Finding the strain along [110] under uniaxial stress that gives Al2CoIr (P4/mmm) a target transverse strain

The aim is to find the strain along [110] under uniaxial stress that brings the transverse strain of Al2CoIr (P4/mmm) to 0.224 %, within 0.050 %. Each run is a PBEsol calculation in VASP 6.6.1. For reference, the available settings are -2, -1, +1 and +2 %, and no others.

The search starts at +2 %, with a result of −0.448 %. A value that is too low calls for a change of setting, and a crystal that is stretched in one direction usually shrinks across it. The next choice is +1 %, with a result of −0.231 %. From the last two runs, a linear estimate gives roughly −1.1 %. The next run is at −1 %, the nearest available setting, with a result of 0.249 %. This falls within the tolerance, so the search is complete.